Calculations with r2SCAN in VASP are used to locate the share of S replaced by Te at which Cd3SeS2 (Cm) has a lattice parameter a of 15.87 Å, within 0.06 Å. Calculations are available only at 0, 25, 50, 75 and 100 %.

A first calculation at 0 % yields 15.58 Å. A value that is too low at the extreme setting of the range leaves only one direction open. The search continued with 25 % and obtained 15.89 Å. The value falls within the tolerance, which ends the search after two runs. The runs, interpolated, suggest that exactly 15.87 Å corresponds to about 23.4 %.